# Crystals of space group R3m screened by minimum direct gap

MS2 calculations in GPAW 26.7.0, done one candidate at a time, are used to find which of 8 crystals of space group R3m has a minimum direct gap within 0.070 eV of 1.075 eV. All calculations start from structures previously relaxed with r2SCAN.

The mean atomic mass of each candidate is already known and is listed below.

| candidate | mean atomic mass (u) |
|---|---|
| AlBN2 | 16.45 |
| AlHgAsSe | 95.37 |
| AlGa4As5 | 68.05 |
| AgCSN | 41.49 |
| ZnAlAsSe | 61.56 |
| AuCSN | 63.76 |
| VCu3SeS3 | 52.09 |
| CuCSN | 30.41 |

For crystals of space group R3m, earlier results suggest that the minimum direct gap is mostly smaller where the mean atomic mass is higher. We use this as a guide.

1. The first candidate is AlBN2, and its minimum direct gap comes out as 4.407 eV.
2. Since the result is above the target, the next candidate should have a higher mean atomic mass. We choose AlHgAsSe (95.37 u), which gives 0.684 eV.
3. Since the result is below the target, the next candidate should have a lower mean atomic mass. We choose AlGa4As5 (68.05 u), which gives 1.102 eV.

This matches the target of 1.075 eV within the tolerance, so this crystal is the one we were looking for, found after three runs.